Among 10 crystals that contain strontium, one is sought whose linear thermal expansion coefficient at 300 K is 22.8 ×10⁻⁶/K, within 0.4 ×10⁻⁶/K. Each candidate is calculated in turn, using PBEsol in VASP.

For each candidate, the shear modulus is already known from earlier calculations. The following table gives these values.

| candidate | shear modulus (GPa) |
|---|---|
| SrLaCu4Si4 (Cmmm) | 66.09 |
| SrSe (rock salt) | 29.21 |
| SrPb3Te4 (Pm-3m) | 22.90 |
| Sr4Se3S (Pm-3m) | 30.45 |
| SrBrF (P4/nmm) | 23.58 |
| SrPb3S4 (Pm-3m) | 31.44 |
| SrCl2 (fluorite) | 14.94 |
| BaSr3 (Fm-3m) | 6.50 |
| SrS (rock salt) | 34.60 |
| Sr4H4Br3Cl (I4mm) | 22.80 |

Earlier results for crystals that contain strontium show that those with a higher shear modulus mostly have a smaller linear thermal expansion coefficient at 300 K. This guides the choice.

Sr4Se3S is the first candidate. Its linear thermal expansion coefficient at 300 K is 14.5 ×10⁻⁶/K.

This falls short of the target. The next crystal, BaSr3, has a lower shear modulus of 6.50 GPa. Its result is 23.7 ×10⁻⁶/K.

A linear estimate from the last two results places the target near a shear modulus of 8.84 GPa. The closest remaining candidate is SrCl2 (14.94 GPa). It gives 22.7 ×10⁻⁶/K.

That matches the target. No further crystal needs to be checked.